Dependence of the ionisation energy of BiSbSe3 (single layer) on biaxial strain in its plane

Aim: to find the biaxial strain in its plane at which the ionisation energy of BiSbSe3 (single layer) reaches 5.702 eV, within 0.005 eV. Method: PBE calculations in Quantum ESPRESSO. Calculations can be carried out at the following settings only: 0, +1, +2 and +3 %.

Starting at 0 %, the calculation yields 5.640 eV. Since the result at the extreme setting was already too low, the search continues on the one remaining side with +1 %, which gives 5.671 eV. The last two runs, joined by a straight line, place the target at about +2.0 %. At +2 %, the nearest setting available, the result is 5.701 eV. The value is within the tolerance, which ends the search after three runs.